Searching among films with (10-10) faces that contain tellurium for a crystal with a chosen work function

Calculations at the PBEsol level in GPAW are used here to find, one by one, which of 10 films with (10-10) faces that contain tellurium has a work function of 4.86 eV, within 0.03 eV. Each candidate's mean nearest-neighbour distance, taken from earlier calculations, appears in the following table.

```
candidate        crystal structure                     film  mean nearest-neighbour distance (Å)
CrFeTe2(10-10)               P-3m1                   13.9 Å                                2.576
Ni3Te2S(10-10)                   –   10 Å, S at the surface                                2.508
Pt2Te3S(10-10)                   –   14 Å, S at the surface                                2.583
YInBiTe3(10-10)                  –    8 Å, Y at the surface                                2.971
Ge2TeS(10-10)                    –    7 Å, S at the surface                                2.672
Ni3P2Te4(10-10)                  –   10 Å, P at the surface                                2.374
Mn3CrTe4(10-10)              P-3m1                   10.7 Å                                2.733
ScTe(10-10)              NiAs type                   14.0 Å                                2.863
Ni3Te2Se(10-10)                  –  10 Å, Se at the surface                                2.534
PtTe2(10-10)             CdI2 type                   14.0 Å                                2.649
```

For films with (10-10) faces that contain tellurium, earlier results indicate that work function mostly falls where mean nearest-neighbour distance is larger. The search uses this to pick candidates. The first candidate is Ni3Te2S(10-10), with a work function of 5.33 eV. Since the result is above the target, Ge2TeS(10-10) is chosen next for its larger mean nearest-neighbour distance of 2.672 Å. Its result is 4.81 eV. Joining the last two results by a straight line gives a mean nearest-neighbour distance of about 2.656 Å. PtTe2(10-10), with 2.649 Å, is nearest among those left and yields 4.85 eV. That matches 4.86 eV closely enough, so the search stops after three runs.